# Finding the biaxial strain in its plane that gives MgSnSeS (single layer) a wanted mean nearest-neighbour distance

At which biaxial strain in its plane does the mean nearest-neighbour distance of MgSnSeS (single layer) reach 2.5878 Å, within 0.0020 Å? This is answered with WC calculations in SIESTA. Possible runs are restricted to the settings 0, +0.75, +1.5 and +2.25 %.

We start at 0 % and obtain 2.5655 Å.

Current value: too low. Because stretching a crystal usually moves its atoms apart, the search moves toward +1.5 %. Result: 2.5885 Å.

That is close enough to the target 2.5878 Å, and the search ends after two runs.

Between the runs, an interpolation puts the exact value of 2.5878 Å at about +1.454 %.